**Finding the pressure at which Ti2MoN3 (P-3m1) reaches a chosen density**

For Ti2MoN3 (P-3m1), the question is what pressure gives a density of 6.631 g/cm³, within 0.007 g/cm³. Runs at different settings were calculated in SevenNet with SevenNet-0. Only a fixed set of settings is available for the runs, namely 0, 1.5, 3 and 4.5 GPa.

The value at 3 GPa, the first setting tried, is 6.679 g/cm³. At this stage the value is too high. Since pressure raises the density, the search moved to 0 GPa, and the calculation there gave 6.613 g/cm³.

Drawing a straight line through the last two results puts the target at about 0.8 GPa. The closest available setting is 1.5 GPa, and there the value is 6.647 g/cm³. No setting gives a result within the tolerance. The settings 0 GPa and 1.5 GPa are next to each other, and the target of 6.631 g/cm³ falls between their results. Of the two, 1.5 GPa comes closest with 6.647 g/cm³, and a linear interpolation places the target at roughly 0.8 GPa.